## Locating the pressure that yields the required Fermi velocity in RuSnAs2 (R3m)

The Fermi velocity of RuSnAs2 (R3m) is calculated at several values of pressure with PBEsol in GPAW, until it reaches 4.74 ×10⁵ m/s to within 0.01 ×10⁵ m/s. Runs can be carried out at 0, 0.5, 1 and 2 GPa, and nowhere in between.

The initial calculation, at 2 GPa, returns 4.87 ×10⁵ m/s. With the first result too high at an end of the range, only one side of the settings was left to try. Setting 1 GPa came next and yielded 4.80 ×10⁵ m/s. A linear estimate from the last two runs puts the target at roughly 0.14 GPa. The closest setting available is 0 GPa, and it gives 4.74 ×10⁵ m/s. This meets the target within the tolerance, so the search is complete after three runs.